### Screening crystals that contain copper by maximum zone-centre phonon frequency without LO shift

Using PBEsol in VASP, I calculate the maximum zone-centre phonon frequency without LO shift of 14 crystals that contain copper one at a time until one gives 295.15 cm⁻¹ within 8.00 cm⁻¹. I already have the mean atomic mass for every candidate, as listed here.

```json
[
  {"candidate": "Cu2AgSb", "structure": "P-6m2", "mean atomic mass (u)": 89.2},
  {"candidate": "CdCu3O4", "structure": "Pm-3m", "mean atomic mass (u)": 45.9},
  {"candidate": "InCuAu2", "structure": "Pmmm", "mean atomic mass (u)": 143.1},
  {"candidate": "Nb3Cu", "structure": "Cmmm", "mean atomic mass (u)": 85.6},
  {"candidate": "VCu3Se4", "structure": "P-43m", "mean atomic mass (u)": 69.7},
  {"candidate": "CuO", "structure": "zinc blende", "mean atomic mass (u)": 39.8},
  {"candidate": "InCuSe2", "structure": "P-4m2", "mean atomic mass (u)": 84.1},
  {"candidate": "AlCu", "structure": "CsCl type", "mean atomic mass (u)": 45.3},
  {"candidate": "Cu4AuSn", "structure": "F-43m", "mean atomic mass (u)": 95.0},
  {"candidate": "KCu4S3", "structure": "P4/mmm", "mean atomic mass (u)": 48.7},
  {"candidate": "ScCuSn", "structure": "half-Heusler", "mean atomic mass (u)": 75.7},
  {"candidate": "KCuS2", "structure": "Cmcm", "mean atomic mass (u)": 41.7},
  {"candidate": "TaCu2Ir", "structure": "P4/mmm", "mean atomic mass (u)": 125.1},
  {"candidate": "Ni2CuSi", "structure": "Heusler", "mean atomic mass (u)": 52.3}
]
```

In earlier results for crystals that contain copper, the maximum zone-centre phonon frequency without LO shift mostly falls as the mean atomic mass rises, so a higher mean atomic mass points to a lower maximum zone-centre phonon frequency without LO shift. I picked candidates on that basis.

My first calculation is for Cu2AgSb and gives 254.14 cm⁻¹. The last result falls short, so I turn to ScCuSn, whose mean atomic mass of 75.7 u is lower. This gives 230.70 cm⁻¹. Contrary to the rule of thumb, ScCuSn took the value further from the target. The mean atomic mass clearly does not decide everything, and I go on. To bring the value up, I pick Ni2CuSi, with a lower mean atomic mass (52.3 u), and get 303.01 cm⁻¹. This crystal meets the target of 295.15 cm⁻¹, which ends the search.